At which pressure does the band gap of HfPbSO2 (P4/mmm) come to 2.36 eV, within 0.01 eV? I settle this with TASK calculations in GPAW. I took the crystal structures from a previous relaxation with PBEsol. I can run the calculations only at the following settings: 0, 2.5, 5 and 7.5 GPa.

Run 1 is at 5 GPa. It gives 2.32 eV. This is too low. With only one run, I cannot tell which way to go, so I try 7.5 GPa next. It gives 2.28 eV.

Drawing a straight line through the last two runs puts the target at roughly 2.5 GPa. I take 2.5 GPa, the nearest available, and get 2.36 eV. This is close enough to 2.36 eV, so no further run is needed.

The table below lists all runs described above, in the order in which I made them.

```json
[
  {"pressure (GPa)": 5, "band gap (eV)": 2.32},
  {"pressure (GPa)": 7.5, "band gap (eV)": 2.28},
  {"pressure (GPa)": 2.5, "band gap (eV)": 2.36}
]
```